Using PBE+D3(BJ) in CP2K, we search 8 films with (100) faces for one with an ionisation energy of 6.027 eV, allowing a deviation of 0.100 eV. Candidates are calculated one at a time. From earlier calculations, the candidates have the following values of mean nearest-neighbour distance.

| candidate | crystal structure | film | mean nearest-neighbour distance (Å) |
|---|---|---|---|
| GeO2(100) | rutile | 4.4 Å | 1.845 |
| In5SbAs2P2(100) | Imm2 | 8.7 Å | 2.613 |
| SnO2(100) | rutile | 12.1 Å | 2.070 |
| CsGaS2(100) | C2/c | 10.7 Å | 2.582 |
| LaBiSe2O(100) | P4/nmm | 8.2 Å | 2.541 |
| Zn3SO2(100) | Imm2 | 5.2 Å | 1.984 |
| GeSnO4(100) | P-42_1m | 9.2 Å | 1.920 |
| AlInO3(100) | C2/m | 12.8 Å | 1.855 |

For films with (100) faces, a larger mean nearest-neighbour distance has mostly gone together with a lower ionisation energy in earlier results, and this helps us decide which candidate to try. We begin with GeO2(100). Its ionisation energy comes out as 8.701 eV. Since the result is above the target, we look for a larger mean nearest-neighbour distance. LaBiSe2O(100), at 2.541 Å, gives 4.892 eV. Since the result is below the target, we look for a smaller mean nearest-neighbour distance. Zn3SO2(100), at 1.984 Å, gives 5.958 eV. Since this is close enough to 6.027 eV, we have found the crystal and stop here after three runs.